This search determines the pressure that brings the mean nearest-neighbour distance of Cu3AsSe4 (I-42m) to 2.3647 Å, within 0.0030 Å. Calculations use LDA and are performed in SIESTA. Runs are available only at the following settings: 0, 1.5, 3 and 6 GPa.

First run: setting 0 GPa, result 2.3793 Å. Because pressure usually brings the atoms closer together, and the value obtained so far is too high, the search moves to 3 GPa. This run gives 2.3503 Å. Assuming a linear dependence between the last two runs gives 1.5 GPa. The closest setting available, 1.5 GPa, yields 2.3642 Å. The search is terminated: the tolerance is satisfied after three runs.